For Fe7Ni (Cmmm), I want to know at which biaxial strain in the (001) plane the volume per atom equals 11.404 Å³ to within 0.030 Å³. I run UPET with PET-OMat-S at a series of settings to find out. My runs are restricted to 0, +1.2, +2.4 and +3.6 %.

I started at +2.4 %, which gives 11.761 Å³.
The value so far was too high. Since stretching a crystal usually gives it more volume, I moved to 0 %, on the side this points to, and obtained 11.410 Å³.
This result lies within the tolerance, and I ended the search at this point.